Matching a set band gap among crystals of two elements

Target: a band gap of 1.0 eV, within 0.2 eV, among 9 crystals of two elements. Candidates are run one by one with PBE+D3 in Quantum ESPRESSO. Structures were relaxed beforehand with PBEsol. The table gives the known mean atomic mass for every candidate.

| candidate | structure | mean atomic mass (u) |
|---|---|---|
| CO2 | P4_12_12 | 15 |
| In2O3 | C2/m | 56 |
| Si3N4 | P6_3/m | 20 |
| InSb | zinc blende | 118 |
| LaMg3 | Fm-3m | 53 |
| Ga2O3 | R-3c | 37 |
| Ga2S3 | R-3c | 47 |
| Ge3N4 | Fd-3m | 39 |
| SiC | wurtzite | 20 |

Earlier results for crystals of two elements show that those with a higher mean atomic mass mostly have a smaller band gap. This guides the choice here. SiC is run first and yields 2.3 eV. Above the target. A higher mean atomic mass is tried with Ge3N4 (39 u), which gives 2.2 eV. Too high. Next comes In2O3, with a higher mean atomic mass of 56 u, giving 1.0 eV. That matches the target of 1.0 eV, so this is the crystal sought. The search ends after three runs.